Among 8 films that contain indium, we look for one whose ionisation energy is 5.36 eV, to within 0.04 eV. Each candidate is calculated in turn with HSE06, using VASP. The structures used here are not relaxed with the present method but had been relaxed earlier with r2SCAN. Previous calculations provide the band gap for all candidates. They are shown in the table that follows.

```
candidate           crystal structure   film  band gap (eV)
Ga3In2Sb5(100)                   Imm2  6.7 Å            0.7
GaInS3(100)                      C2/m  8.0 Å            2.6
GaIn3Te2Se2(100)                   C2  4.1 Å            2.1
Al2In3As3P2(11-20)                R3m  4.1 Å            2.5
In2AsN(100)                    Pmn2_1  3.9 Å            2.4
YSc2AlInN5(010)                  Imm2  9.2 Å            2.1
GaIn3Sb2As2(010)                   Cm  6.6 Å            0.8
In3P2N(11-20)                    P3m1  5.9 Å            1.3
```

The choice is guided by what earlier results show for films that contain indium: a larger band gap usually comes with a higher ionisation energy. The search starts with Ga3In2Sb5(100). Its ionisation energy is 5.02 eV. Too low. Following the rule of thumb, we choose GaIn3Sb2As2(010), whose band gap of 0.8 eV is larger, and find 5.14 eV. The result lies below the target. We therefore turn to a crystal with a larger band gap, namely In3P2N(11-20) (1.3 eV), and obtain 5.59 eV. The search therefore finishes without finding the crystal it was meant to find. From the values obtained and the rule behind the choice of candidates, one expects that crystal to have a band gap in the range from 0.8 eV to 1.3 eV. The candidates still untried all lie outside this range. The closest value seen so far is 5.14 eV, obtained for GaIn3Sb2As2(010).